Exercise: which of 12 crystals that contain bismuth has a mean nearest-neighbour distance of 2.410 Å, within 0.030 Å? The mean nearest-neighbour distance is calculated with PBEsol in VASP, one candidate at a time. For each candidate, the mean atomic mass is given:

| candidate | structure | mean atomic mass (u) |
|---|---|---|
| RbLiBi2O6 | R3 | 60.64 |
| GeBi2Te3Se | Imm2 | 136.05 |
| Li3Al2Bi2 | C2/m | 70.39 |
| Lu2BiP | R-3m | 147.47 |
| Ba3SrHg2Bi4 | Cm | 173.67 |
| In4GeBi2Te | I-42m | 134.68 |
| GdPtBi | P4_2/mmc | 187.10 |
| Mg6Bi3As | Cm | 84.77 |
| BiOF | Fddd | 81.33 |
| LiCeBi | half-Heusler | 118.68 |
| SrPd2BiAs | I4mm | 116.87 |
| Al5BiP4 | I-4 | 46.78 |

Earlier results for crystals that contain bismuth show that a higher mean atomic mass mostly goes with a larger mean nearest-neighbour distance. This guides the choice. We start with Li3Al2Bi2: 2.806 Å. This is too high, so a crystal with a lower mean atomic mass comes next: Al5BiP4, with a mean atomic mass of 46.78 u. It gives 2.404 Å. This is the one looked for. It agrees with 2.410 Å within the tolerance.